For ZrHfSiGe (Pm), which biaxial strain in the (001) plane gives a strain normal to the plane of 1.357 %, to within 0.200 %? Calculations with r2SCAN, run in VASP, will tell us. The set of available settings is limited to -2, -1, +1 and +2 %.

The first run, at −2 %, gives 1.939 %.

The value so far is too high. Since a crystal that is stretched in a plane usually gets thinner across it, the next setting should be −1 %, which gives 0.949 %.

Neither −2 % nor −1 % gives a result within the tolerance, even though the target of 1.357 % lies between them and they are adjacent settings. The closest result is that of −1 %, namely 0.949 %, and a linear estimate places the target at about −1.4 %.